Among crystals that contain aluminium, a crystal with the wanted formation energy

The question for this entry: which of 13 crystals that contain aluminium has a formation energy of -0.41 eV/atom, within 0.06 eV/atom? We calculate the formation energy with PBEsol in CP2K, one candidate at a time.

The table below lists the mean nearest-neighbour distance of each candidate, taken from earlier calculations.

```
candidate	structure	mean nearest-neighbour distance (Å)
Al3Pt2	P-3m1	2.52
AlCu2W	P4/mmm	2.56
AlPd6BBi	P-6	2.42
NbAlO4	P-4m2	1.91
AlW	Cmme	2.68
CaAl2	cubic Laves	2.98
AlAgRe2	P4/mmm	2.64
AlIn3As3P	R3m	2.54
Sc2AlGaSe6	R3	2.59
AlAg	CsCl type	2.78
AlSb	P4/mmm	2.74
VAlFe2	Heusler	2.45
Al2GaIn3Sb6	C2	2.73
```

A useful guide for crystals that contain aluminium: in earlier results, a larger mean nearest-neighbour distance mostly came with a higher formation energy. We choose candidates with this in mind.

The first candidate is NbAlO4. Its formation energy comes out as -2.70 eV/atom. That is too low, so next we take a crystal with a larger mean nearest-neighbour distance: AlAgRe2, whose mean nearest-neighbour distance is 2.64 Å. It gives 0.57 eV/atom. A linear estimate from the last two results points to a mean nearest-neighbour distance of about 2.42 Å. The closest remaining candidate is AlPd6BBi, at 2.42 Å. It gives -0.37 eV/atom. The result lies within the tolerance, so this crystal is the one we wanted.